# Finding a wanted ionisation energy among films with (11-20) faces

Target: an ionisation energy of 7.22 eV, within 0.09 eV. The candidates are 12 films with (11-20) faces. Their ionisation energy is calculated one by one with LDA in SIESTA. Relaxation of the structures was done first, with PBEsol.

The table below shows the band gap for each candidate. These values come from earlier calculations.

| candidate | crystal structure | film | band gap (eV) |
|---|---|---|---|
| LiTaO3(11-20) | R3c | 5.1 Å | 3.782 |
| Li4CuAuSb2(11-20) | R3m | 11.3 Å | 0.237 |
| InN(11-20) | wurtzite | 3.5 Å | 1.250 |
| GaBP2(11-20) | P3m1 | 7.0 Å | 0.904 |
| SnPbSeS(11-20) | R3m | 4.2 Å | 1.274 |
| YInTeSe(11-20) | R3m | 6.3 Å | 1.125 |
| InBSbN(11-20) | R3m | 3.6 Å | 1.339 |
| Pb5SeS4(11-20) | R-3m | 8.4 Å | 1.122 |
| MgGeO3(11-20) | R-3 | 7.4 Å | 2.518 |
| InGaZnO4(11-20) | R3m | 8.3 Å | 1.459 |
| Na3LiS4(11-20) | P-6m2 | 10.8 Å | 0.999 |
| InAgSeS(11-20) | R3m | 7.7 Å | 1.085 |

Earlier results cover films with (11-20) faces. In them, a higher ionisation energy usually accompanies a larger band gap. That trend guides which candidate comes next. The search starts with InAgSeS(11-20). The result is 5.64 eV. That is too low. The next candidate has a larger band gap. It is MgGeO3(11-20), with a band gap of 2.518 eV. It gives 7.23 eV. The match is found. The search ends here, after two runs.